The task is to find which of 9 crystals that contain tungsten comes to a volume per atom of 10.38 Å³, allowing 0.20 Å³. The candidates are calculated with PBEsol in VASP, one at a time.

Before the search starts, the mean atomic mass of each candidate is known. The values are given below.

```
candidate  structure  mean atomic mass (u)
AlW             Cmm2                105.41
Re2W           P-3m1                185.42
NbW           P2_1/m                138.37
WN          wurtzite                 98.92
WMoB4          P-3m1                 53.84
WO2           P2_1/c                 71.95
K2WSnO6        Fm-3m                 47.67
CuW             Pmma                123.69
HfWN2           P3m1                 97.59
```

Previous results for crystals that contain tungsten indicate that the volume per atom is mostly larger where the mean atomic mass is higher. This relation guided the search.

The first candidate is WMoB4, and its volume per atom comes out as 9.05 Å³. Since the result is below the target, a crystal with a higher mean atomic mass is chosen next. This is WO2, whose mean atomic mass is 71.95 u, and it gives 9.92 Å³. A straight line through the two latest results points to a mean atomic mass near 81.53 u. The remaining candidate closest to this is HfWN2 (97.59 u). The calculation yields 12.92 Å³. Since no untried candidate has a mean atomic mass between 71.95 u and 97.59 u, which is where the results and the search rule place the wanted crystal, the search ends without a result. WO2 came closest, with 9.92 Å³.